Calculations with PBE in Quantum ESPRESSO 7.5 were run on one candidate at a time to find which of 13 crystals that contain tin had a formation energy of -2.0223 eV/atom, within 0.0800 eV/atom.

For each candidate, volume per atom was available from earlier calculations and is shown here.

```
candidate	structure	volume per atom (Å³)
AlSn3	P-6m2	25.35
Sr2RuSnO6	P4/mmm	13.20
SnSiO4	Cmmm	10.21
Sn4Se3S	Pm-3m	27.07
Ca2SnPCl3	P4/mmm	27.45
Si5Sn	I-4m2	22.69
Ge3Sn4	C2/m	25.50
CdSnP2	R3m	26.51
GeSnO4	P2_1	16.98
Ge2SnPb	P-4m2	31.78
CoCuSn2	Pnnm	18.02
BaSr2Ti2SnO9	P3m1	13.00
GeSnO4	Pmn2_1	11.14
```

The choice was guided by earlier results for crystals that contain tin: in most of them, a larger volume per atom came with a higher formation energy.

The first calculation, for Ge3Sn4, gave 0.1836 eV/atom. To bring the value down toward the target, SnSiO4 was taken next for its smaller volume per atom of 10.21 Å³. The result was -1.9726 eV/atom. SnSiO4 reached the target of -2.0223 eV/atom with a result of -1.9726 eV/atom.